**Screening crystals of space group R-3m that contain sulfur for a chosen density**

Among 14 crystals of space group R-3m that contain sulfur, I searched for one with a density within 0.2 g/cm³ of 4.9 g/cm³, calculating the candidates one at a time with PBEsol in Quantum ESPRESSO 7.5.

The mean atomic mass of each candidate is already known and is listed below.

<table>
<tr><th>candidate</th><th>mean atomic mass (u)</th></tr>
<tr><td>Hg2SeS</td><td>128.05</td></tr>
<tr><td>Mg2SeS</td><td>39.91</td></tr>
<tr><td>KYS2</td><td>48.03</td></tr>
<tr><td>RbIrS2</td><td>85.45</td></tr>
<tr><td>YAgS2</td><td>65.22</td></tr>
<tr><td>KAsS2</td><td>44.53</td></tr>
<tr><td>SnPb4Se3S2</td><td>124.85</td></tr>
<tr><td>CaGeS2</td><td>44.21</td></tr>
<tr><td>SnPb4Te3S2</td><td>139.44</td></tr>
<tr><td>CuSbS2</td><td>62.36</td></tr>
<tr><td>Ag2SeS</td><td>81.69</td></tr>
<tr><td>Zn2SeS</td><td>60.45</td></tr>
<tr><td>MgHgS2</td><td>72.25</td></tr>
<tr><td>PbSnS2</td><td>97.51</td></tr>
</table>

For crystals of space group R-3m that contain sulfur, earlier results indicate that a higher mean atomic mass mostly goes with a higher density, and I chose the candidates with this in mind.

A first run for KAsS2 gives 3.3 g/cm³. That is too low, so I turned next to a crystal with a higher mean atomic mass: MgHgS2, whose mean atomic mass is 72.25 u. It gives 5.0 g/cm³. I therefore take this crystal as the answer to the search, after two runs in total.